Strain along [0001] under uniaxial stress as a handle on the density of states near the Fermi level of TiWCN (P3m1)

Task: find the strain along [0001] under uniaxial stress at which the density of states near the Fermi level of TiWCN (P3m1) reaches 0.374 states/eV per atom, within 0.005 states/eV per atom. Each trial is a PBE calculation in Quantum ESPRESSO. Before these calculations, the structures had been relaxed with another method, PBEsol. For this exercise, the available settings are limited to -3, -2, -1 and 0 %.

Starting at 0 %, the result is 0.318 states/eV per atom. Since the starting setting was an extreme one and its result came out too low, the search can only move in one direction. Trying -1 % gives 0.342 states/eV per atom. A straight line through the last two runs reaches the target at about -2.3 %. The nearest available setting is -2 %, which gives 0.372 states/eV per atom. Since this is within the tolerance, no further runs are needed. In total the search took three runs.

Below, each run appears in the order it was made.

```
strain (%)	DOS within 0.2 eV of the Fermi level (states/eV per atom)
0	0.318
-1	0.342
-2	0.372
```